The task was to set the biaxial strain in the (001) plane so that Ge4Te2SeS (Pm) had a density of 5.474 g/cm³, within 0.010 g/cm³. Calculations with rev-vdW-DF2 in Quantum ESPRESSO 7.5 answered it. The available settings were -2.4, -1.6, -0.8 and 0 %. No others could be used.

We started at -2.4 %. The result was 5.640 g/cm³.

The current value was too high. The next step followed from the fact that stretching a crystal usually lowers its density. We chose -1.6 %. It gave 5.561 g/cm³.

From the last two runs, a straight line gave about -0.72 %. We took -0.8 %, the closest available. It gave 5.481 g/cm³.

The result was close enough to the target of 5.474 g/cm³. The search ended after three runs.